At what biaxial strain in the (001) plane is the volume per atom of AlGaPN (Pmm2) equal to 15.364 Å³, within 0.010 Å³? We settle this with PBE calculations in VASP. Keep in mind that the runs are limited to -1, -0.5, 0, +0.5 and +1 %.

At 0 %, the first result is 15.513 Å³. We are too high at the moment. Recall that stretching a crystal usually gives it more volume. Following that, we try −0.5 % next, which gives 15.439 Å³. Drawing a straight line through the last two results, we expect the target at about −1.01 %. At −1 %, the nearest setting we can use, the result is 15.364 Å³. This lands close enough to 15.364 Å³, and we stop.